The task was to find which of 12 crystals of space group R3m that contain phosphorus has a minimum direct gap of 0.32 eV, within 0.03 eV. The minimum direct gap was calculated for one candidate at a time with LDA in VASP 6.6.1. Before these calculations, all structures were relaxed with r2SCAN.

The table below gives the known mean atomic mass for every candidate.

| candidate | mean atomic mass (u) |
|---|---|
| K4ZnAsP | 47 |
| AlGa2InP4 | 51 |
| Ga4In3P7 | 60 |
| AlIn3As2P2 | 73 |
| Ga2In2AsP3 | 67 |
| Al2GaIn2P5 | 51 |
| Ga7As6P | 69 |
| Al4GaAsP4 | 38 |
| AlIn4P5 | 64 |
| AlGa3As2P2 | 56 |
| Al4SbAsP2 | 46 |
| K4CdAsP | 54 |

Earlier results for crystals of space group R3m that contain phosphorus showed that those with a higher mean atomic mass mostly had a smaller minimum direct gap. This trend was used to choose the next candidate.

Run one was done for Al4SbAsP2 and gave 0.60 eV. To bring the value down, a higher mean atomic mass was needed. K4CdAsP, at 54 u, was calculated and returned 0.69 eV. The rule of thumb failed for K4CdAsP, whose result moved further from the target. The mean atomic mass was clearly not the only influence, and the search proceeded. With the result too high, the search moved to a higher mean atomic mass: Ga2In2AsP3 (67 u), which gave 0.32 eV. The result met the target of 0.32 eV within the tolerance, so this was the crystal being sought.